A target transverse speed of sound among crystals of three elements

This section seeks, among 11 crystals of three elements, one whose transverse speed of sound is 2.86 km/s within 0.10 km/s. Each candidate is calculated in turn with r2SCAN in the unnamed plane-wave code.

The mean atomic mass is already known for every candidate and is listed below.

| candidate | structure | mean atomic mass (u) |
|---|---|---|
| AlCuPt2 | P3m1 | 120.2 |
| TiNiGe | half-Heusler | 59.7 |
| V2AlFe3 | P4/mmm | 49.4 |
| Mg3ZnO4 | P2/m | 25.3 |
| TiRuGe | P4/nmm | 73.9 |
| CdPbAs2 | I-42d | 117.4 |
| TaW2N3 | P-62m | 98.4 |
| LuWO4 | Cmmm | 70.5 |
| MgCdTe2 | P-4m2 | 98.0 |
| SiGeO4 | I-4 | 27.5 |
| Li8TiO6 | P6_3cm | 13.3 |

Earlier results for crystals of three elements show that those with a higher mean atomic mass mostly have a lower transverse speed of sound. This guides the choice among the candidates.

1. For Mg3ZnO4, the first candidate, the transverse speed of sound comes out as 5.11 km/s.
2. With the value too high, MgCdTe2 follows, having a higher mean atomic mass of 98.0 u. It gives 1.71 km/s.
3. Drawing a straight line through the last two results places the target near a mean atomic mass of 73.4 u. The closest remaining candidate is TiRuGe, with 73.9 u, which yields 2.78 km/s.

With this result inside the tolerance, the search among crystals ends after three runs.